Which of 8 films that contain selenium has an ionisation energy of 4.96 eV, within 0.06 eV, is determined by calculating the ionisation energy of one candidate at a time with HSE06@PBE in GPAW. The crystal structures had been relaxed beforehand with r2SCAN. The candidates and their band gap, known from earlier calculations, are as follows.

```
candidate	crystal structure	film	band gap (eV)
BaSe2(010)	C2/c	9.6 Å	1.8
Cd5Se2S3(010)	Cm	4.2 Å	2.9
GeSe2O6(010)	P2_1/c	7.0 Å	5.0
ZnCd2Se2S(100)	I-4m2	4.2 Å	2.9
Pb2SeS(100)	P4/nmm	8.5 Å	1.7
Cd3SeS2(010)	Imm2	6.3 Å	2.3
CaSe(001)	rock salt	11.8 Å	3.4
CdPbSeS(10-10)	P6_3mc	7.1 Å	2.3
```

The selection relies on a trend seen in earlier results for films that contain selenium: a larger band gap mostly accompanies a higher ionisation energy. The search begins with Cd5Se2S3(010), which gives 6.49 eV. This is above the target, so a crystal with a smaller band gap is taken next: Pb2SeS(100), with a band gap of 1.7 eV. It gives 4.93 eV. The result agrees with the target of 4.96 eV within the tolerance, and this crystal is therefore the one that was sought.